# Which share of P replaced by As gives TaP (I4_1md) the transverse speed of sound we want

What share of P replaced by As puts the transverse speed of sound of TaP (I4_1md) at 2.948 km/s? Within 0.020 km/s is good enough. We try settings one by one with PBEsol in VASP 6.6.1. We can't pick any setting we like. We can run at 0, 25, 50, 75 and 100 %, and only there.

The first run is at 75 %, and it gives 3.012 km/s. We're above the target. Which way to move? One run can't say. So we try 50 %, and get 3.127 km/s. Draw a straight line through the last two runs. It hits the target at about 89 %. The nearest setting we can use is 100 %. There we get 2.909 km/s. No setting hits the target. 2.948 km/s falls between the results of 75 % and 100 %, which are neighbours. Both miss the tolerance. 100 % comes closest, at 2.909 km/s. Drawing a line between them, we would hit the target near 91 %.